## Solution: choosing the pressure that gives Ir (fcc) its wanted volume per atom

For Ir (fcc), find the pressure at which the volume per atom comes to 13.34 Å³ within 0.04 Å³. Each run is a calculation with PBEsol in the unnamed code. At settings other than -2, 0, 4.5 and 22.5 GPa, no runs are possible.

To begin, 0 GPa is tried, giving 14.05 Å³.

Here the value is too high. It is known that pressure lowers the volume per atom, so 22.5 GPa is chosen next. The run gives 13.35 Å³.

Since this lies within the tolerance of the target value, no further runs are needed.